The task is to find the pressure at which CoSe (NiAs type) has a volume per atom of 13.840 Å³, to within 0.030 Å³. The calculations use PBEsol in GPAW 26.7.0. Only the following settings are available for runs: 0, 2, 4 and 8 GPa.

A first calculation at 0 GPa yields 13.995 Å³. The value so far is too high. Since pressure lowers the volume per atom, the next setting should be 4 GPa. The run at 4 GPa gives 13.662 Å³.

A straight line through the last two runs reaches the target at about 1.9 GPa. The nearest available setting is 2 GPa, which gives 13.823 Å³. That is within the tolerance, and the search is complete.

The runs discussed so far are summarised below, in the sequence in which they were performed.

| pressure (GPa) | volume per atom (Å³) |
|---|---|
| 0 | 13.995 |
| 4 | 13.662 |
| 2 | 13.823 |